In this part we want to find the strain along [110] under uniaxial stress at which the mean nearest-neighbour distance of ZrPtGe (half-Heusler) reaches 2.6725 Å, within 0.0010 Å. To answer this we ran calculations with PW91 in VASP 6.6.1. Only the settings -3, -2, -1 and 0 % were possible for the runs.

We started at 0 % and got 2.6913 Å. So far the value is too high. We know that stretching a crystal usually moves its atoms apart, so the next step was -2 %, which gave 2.6722 Å. That is within the tolerance, so the search stops here.